I looked for one of 12 crystals that contain lanthanum with a shear modulus of 11 GPa within 2 GPa, calculating the candidates one by one with SevenNet-0 in SevenNet.

The candidates' formation energies, from calculations done earlier, are set out in this table:

\begin{tabular}{lr}
\hline
candidate & formation energy (eV/atom) \\
\hline
LaTaSiGeO8 (I-4m2) & -2.57 \\
La2AlGaO6 (C2/m) & -3.02 \\
La2TaSbO8 (Cm) & -2.85 \\
LaYAl2O6 (P-3m1) & -3.18 \\
LaYCu2O4 (C2/m) & -2.38 \\
LiLaSb2 (P4/nmm) & -0.92 \\
LaLu2AlO6 (R3) & -3.36 \\
LaZnGa (P-6m2) & -0.56 \\
La4InGe4Sn (P4/m) & -0.83 \\
La8TeSe2SO8 (C2/m) & -3.10 \\
SrLaBi (Imm2) & -0.71 \\
La2GaPt2As (Imm2) & -1.19 \\
\hline
\end{tabular}

For crystals that contain lanthanum, previous results suggest that where the formation energy is higher, the shear modulus is mostly lower. I let that guide the search.

The first candidate was La8TeSe2SO8, with a shear modulus of 38 GPa. That is too high, so the next candidate had a higher formation energy: La2GaPt2As, at −1.19 eV/atom. It gave 16 GPa. Drawing a straight line through the two latest results gives about −0.76 eV/atom for the formation energy. SrLaBi, at −0.71 eV/atom, is the nearest of the remaining crystals, and its result was 11 GPa. This crystal fits the target, so no further candidates needed checking.